The shear strain between [11-20] and [0001] at which the mean nearest-neighbour distance of PdPt (R-3m) reaches 2.7057 Å within 0.0020 Å is sought. It is determined by LDA calculations with VASP. Calculations can be carried out only at 0, +1.5, +3 and +4.5 %.

At 0 %, a value of 2.7330 Å is obtained.
The opening run at the outermost setting gave too high a value. The search was accordingly continued on the only side left, with +1.5 %, for which 2.7231 Å was obtained.
From a straight line through the last two results, the target is expected at about +4.1 %. The run at +4.5 %, the nearest possible, gives 2.6898 Å.
A straight line through the last two runs reaches the target at about +3.1 %. The nearest available setting is +3 %, which gives 2.7064 Å.
This result lies within the tolerance of the target value, so no further runs were made.